### Crystals that contain zirconium selected by their mean nearest-neighbour distance

One by one, 11 crystals that contain zirconium are calculated with PBEsol in Quantum ESPRESSO 7.5, with the goal of finding a mean nearest-neighbour distance of 2.00 Å within 0.03 Å.

The following table gives the mean atomic mass, already available for all candidates.

| candidate | structure | mean atomic mass (u) |
|---|---|---|
| Zr2TaNbO8 | P-4m2 | 48.7 |
| Zr2SiGeO8 | I-4 | 34.3 |
| ZrCo5RuGe6 | Cmm2 | 71.0 |
| Sr4ZrO6 | R-3c | 48.9 |
| ZrHfSi2 | Pmc2_1 | 81.5 |
| ZrHfNi2Si4 | Pm | 62.4 |
| Cs2ZrI6 | Fm-3m | 124.3 |
| ZrHf3O8 | P-4m2 | 62.9 |
| ZrHfCo4Si4 | C2/m | 61.8 |
| K2ZrWSe6 | P4/mmm | 82.7 |
| ZrC | rock salt | 51.6 |

Earlier results for crystals that contain zirconium show that those with a higher mean atomic mass mostly have a larger mean nearest-neighbour distance. This trend guides the choice among the candidates. The search starts with K2ZrWSe6, whose mean nearest-neighbour distance is found to be 2.72 Å. Being above the target, this result leads us to Zr2SiGeO8, which has a lower mean atomic mass of 34.3 u. The calculation returns 1.79 Å. A straight line through the last two results puts the target at a mean atomic mass of about 45.2 u. Among the remaining candidates, Zr2TaNbO8 comes nearest, at 48.7 u, and it gives 2.06 Å. After three runs, the search closes without finding the crystal it was looking for. Judging from the results and the guiding rule, that crystal should have a mean atomic mass somewhere between 34.3 u and 48.7 u, yet no remaining candidate lies in this interval. The nearest value obtained was 2.06 Å, for Zr2TaNbO8.